Calculations with CHGNet 0.3.0 in the chgnet package determine at which pressure the mean nearest-neighbour distance of Cr (bcc) reaches 2.456 Å within 0.001 Å. Calculations are available only at 0, 3, 6 and 9 GPa.

We start at 0 GPa, which gives 2.475 Å.

The result is too high. It is known that pressure usually brings the atoms closer together, which points to 6 GPa. The run at 6 GPa gives 2.456 Å.

This lies within tolerance, so the search stops after two runs.